# Single layers that contain tellurium: search by effective hole mass

This search goes through 11 single layers that contain tellurium until one reaches an effective hole mass of 0.56 mₑ within 0.02 mₑ. Calculations use rVV10 in the unnamed code, one candidate at a time.

The band gap of each candidate is known from earlier calculations:

| candidate | band gap (eV) |
|---|---|
| WMoTe4 | 1.023 |
| SiBiTe3 | 1.322 |
| CoMoTeO6 | 0.643 |
| ScInTe3 | 0.423 |
| PbAs2Te2Se2 | 0.594 |
| Bi2Te3 | 0.813 |
| ScSbTe2Se | 0.896 |
| GeBiTe3 | 0.897 |
| BiSbTeSe2 | 0.795 |
| TiGeTe6 | 0.358 |
| ThTe3 | 0.649 |

The choice of candidate follows a trend seen in earlier results for single layers that contain tellurium: a larger band gap mostly comes with a larger effective hole mass.

The search begins with SiBiTe3, whose effective hole mass is 0.80 mₑ. That is too high, so a crystal with a smaller band gap comes next: WMoTe4, with a band gap of 1.023 eV. It gives 0.55 mₑ. This crystal meets the target of 0.56 mₑ within tolerance, so the search stops.